At what biaxial strain in the (0001) plane does the band gap of AlGaIn2O6 (R3) come to 1.95 eV, within 0.02 eV? To find out, calculations were run with PBEsol in the unnamed code. Calculations are available only at the settings 0, +0.8, +1.6 and +2.4 %.

At 0 %, the first calculation yields 2.06 eV. First run: extreme setting, value too high. Only the settings on one side remain, so +0.8 % comes next. Result: 1.96 eV. That result is within the tolerance, and the search is complete after two runs.